The question for BN (P-6m2) is at which strain along [11-20] under uniaxial stress its volume per atom reaches 9.15 Å³, within 0.02 Å³. I am answering it with GFN1-xTB calculations in tblite 0.8.0. My runs are restricted to -3, -1.5, 0, +1.5 and +3 %.

At 0 % I get 9.26 Å³. The value so far was too high. Since stretching a crystal usually gives it more volume, I moved to -3 %, on the side this points to, and obtained 9.08 Å³. Fitting a line to the last two runs puts the target at about -1.8 %, so I went to -1.5 % as the nearest setting. It gives 9.16 Å³. This result lies within the tolerance, and I ended the search at this point.